This section describes a search among 13 crystals of space group Imma for a maximum zone-centre phonon frequency without LO shift of 318.5 cm⁻¹ (tolerance 20.0 cm⁻¹). Candidates were calculated sequentially with MACE-MPA-0 in MACE 0.3.16.

The table below gives the bulk modulus of each candidate, taken from earlier calculations.

| candidate | bulk modulus (GPa) |
|---|---|
| CuAgO4 | 34.5 |
| GeSnSe4 | 32.9 |
| MnCoNiS4 | 107.6 |
| FeCoB2 | 261.4 |
| AlNiCu | 138.9 |
| CaMnSnO4 | 120.9 |
| AlCuPt | 169.9 |
| MgSi2O4 | 98.2 |
| CaCeZr2O7 | 142.1 |
| WSnS4 | 36.4 |
| ZnCdSnO4 | 125.0 |
| LuGaPb | 38.1 |
| LuYZr2O7 | 166.8 |

Previous results for crystals of space group Imma show a general tendency for the maximum zone-centre phonon frequency without LO shift to be higher when the bulk modulus is higher, and candidates were chosen with this in mind.

The calculation for FeCoB2, the first candidate, gives 791.8 cm⁻¹. Since the result is too high, a candidate with a lower bulk modulus was selected, namely MnCoNiS4 (107.6 GPa), which gives 328.8 cm⁻¹. The search thus ends with this crystal, whose value agrees with the target of 318.5 cm⁻¹ within the tolerance.